### A search over the biaxial strain in the (110) plane for a chosen density of Te (Pm-3m)

We determine, through calculations with PBE in ABINIT, the biaxial strain in the (110) plane at which the density of Te (Pm-3m) equals 6.41 g/cm³ within 0.01 g/cm³. Only the settings -1.5, -0.75, 0, +0.75 and +1.5 % were available for the calculations, and any answer must be drawn from them.

We begin at 0 %, which yields 6.48 g/cm³. The value so far was too high. Because stretching a crystal usually lowers its density, the next run used +0.75 %, which gave 6.44 g/cm³. Following a linear estimate of about +1.31 % from the last two runs, we take the closest available setting, +1.5 %, which gives 6.41 g/cm³. The search ends at +1.5 %, where the result of 6.41 g/cm³ meets the target of 6.41 g/cm³, after three runs.

All of these runs are collected in the following table in the order in which they were carried out.

| strain (%) | density (g/cm³) |
|---|---|
| 0 | 6.48 |
| 0.75 | 6.44 |
| 1.5 | 6.41 |